Matching the volume per atom of Ga2SbAs (P-4m2) to a target by changing the biaxial strain in the (100) plane

This section finds the biaxial strain in the (100) plane that gives Ga2SbAs (P-4m2) a volume per atom of 26.332 Å³. The tolerance is 0.060 Å³. PBEsol calculations in GPAW are used. Runs are possible only at -1.6, -0.8, 0, +0.8 and +1.6 %.

First run: 0 %, giving 25.747 Å³. So far the value is too low. We know that stretching a crystal usually gives it more volume. The search therefore moves to +0.8 % and obtains 26.030 Å³. A linear estimate from the last two runs puts the target near +1.65 %. We run at +1.6 %, the closest setting, and get 26.335 Å³. This lies within the tolerance. The search stops here, after three runs.